The change in volume per atom of point defects in crystals that contain antimony: a search for a given value

Calculations with PBE+D3(BJ) in VASP were made, one candidate at a time, to find which of 12 point defects in crystals that contain antimony reached a change in volume per atom of −1.039 %, within 0.050 %. Before the search, the distance to the site's neighbours of every candidate was available from earlier work, and these values were tabulated as follows.

```
candidate    crystal structure                                                                defect  mean distance to neighbours (Å)
Sb4Se3SI4                   Pm                                            Cl-doped, cell of 24 atoms                           2.8685
BiSbSe3                   Pnma                                                                25% Sn                           2.9894
Sb2Te3                    R-3m                                            Bi-doped, cell of 35 atoms                           3.0444
BiSb3Te2Se4                 Pm                                            Sn-doped, cell of 30 atoms                           2.8209
SbSeI                     Pnma                                             P-doped, cell of 24 atoms                           2.6228
TaSbSe2S2                P-6m2                                                                 25% I                           3.2382
SbI3                       R-3  Pb-doped, −0.5% biaxial strain in the (0001) plane, cell of 32 atoms                           3.1650
Bi2Sb4Te9                P-3m1                                                               3.7% As                           2.9695
BiSbTe2                   P3m1                                            Se-doped, cell of 36 atoms                           2.8551
Sb6Te8Se                    Cm                                                              12.5% As                           2.9631
BiSb2Te3                  P3m1                                            Cl-doped, cell of 36 atoms                           2.9746
SbBr3                      R-3                                            Pb-doped, cell of 32 atoms                           3.0174
```

The choice was guided by earlier results for point defects in crystals that contain antimony, in which a larger distance to the site's neighbours mostly went with a larger change in volume per atom.

The calculation for Pb-doped SbI3, the first candidate, gave −0.087 %. As the result lay above the target, Bi-doped Sb2Te3 was taken next for its smaller distance to the site's neighbours of 3.0444 Å, and it gave −0.323 %. A straight line through the last two results gave about 2.6785 Å for the distance to the site's neighbours at the target. The candidate left closest to this was P-doped SbSeI, at 2.6228 Å, and it gave −1.052 %. This crystal met the target within the tolerance, which concluded the search after three runs.